Target: a band gap of 1.9 eV, within 0.2 eV, among 13 crystals that contain magnesium. Each candidate is calculated with PW91 in SIESTA, one after the other.

Earlier calculations give the mean nearest-neighbour distance of each candidate, listed below.

```
candidate	structure	mean nearest-neighbour distance (Å)
CaMg2Sb2	P-3m1	2.960
MgCl2	rutile	2.521
MgSiO3	R-3	1.836
Mg3Cd2TeS4	R3m	2.543
MgCdAuSn	F-43m	3.049
MgSc2Al	Heusler	3.007
MgZnO2	P-4m2	1.998
MgSe	rock salt	2.769
MgHf4ZnI2N6	I4/mmm	2.312
MgAg	CsCl type	2.879
Mg5Au	R32	3.037
MgZn3O4	Cm	1.995
Mg3P2	P-3m1	2.617
```

Among crystals that contain magnesium, a larger mean nearest-neighbour distance mostly goes with a smaller band gap, according to earlier results. This guides the choice of candidates. First calculated is MgAg. Its band gap comes out as 0.0 eV. With the value too low, MgCl2 follows, with a smaller mean nearest-neighbour distance of 2.521 Å. It yields 4.3 eV. Linear estimate from the last two results: a mean nearest-neighbour distance of about 2.721 Å. Nearest candidate left: MgSe, with 2.769 Å, giving 1.8 eV. This crystal meets the target of 1.9 eV, found after three runs.